Target: a Fermi velocity of 4.488 ×10⁵ m/s for PdSe (NiAs type), within 0.020 ×10⁵ m/s. Setting: strain along [0001] under uniaxial stress. Method: PBEsol in SIESTA 5.4.2. Calculations are available only at -1, 0, +1 and +2 %.

A first run at 0 % yields 4.600 ×10⁵ m/s. This exceeds the target. A single run gives no direction. At +2 %, the result is 4.442 ×10⁵ m/s. The last two runs suggest, by a straight line, about +1.4 %. The closest setting we can use is +1 %. It yields 4.524 ×10⁵ m/s. Results for +1 % and +2 % enclose the target of 4.488 ×10⁵ m/s. These settings are neighbours, and both miss the tolerance. The best result is 4.524 ×10⁵ m/s, for +1 %. Interpolating linearly gives an estimate of about +1.4 %.